Which of 10 crystals that contain nitrogen has a density of 8.1 g/cm³ within 0.2 g/cm³? To answer this, candidates were calculated one after another using LDA as implemented in VASP 6.6.1.

Known values of mean atomic mass for the candidates are collected in the table below.

| candidate | structure | mean atomic mass (u) |
|---|---|---|
| HfTaNb2N4 | Pmm2 | 75.16 |
| YSc2AlGaIn3N8 | Cm | 45.75 |
| Li2S3N2O3 | C2 | 18.61 |
| InB3PN3 | Pmm2 | 27.53 |
| GaN | NiAs type | 41.87 |
| VMoN | Imma | 53.63 |
| Al2PN | P-4m2 | 24.74 |
| KNaH4N2 | Pm | 11.77 |
| InAlN2 | Pmn2_1 | 42.45 |
| SiGeSnN4 | P2_1/m | 39.35 |

Among crystals that contain nitrogen, a higher mean atomic mass has in earlier results mostly gone with a higher density. The selection of candidates was guided accordingly.

The calculation for InB3PN3, the first candidate, gives 3.8 g/cm³. Being below the target, this result points to a higher mean atomic mass. VMoN, with 53.63 u, was therefore calculated next and gives 8.2 g/cm³. This crystal meets the requirement, and no further candidates were examined.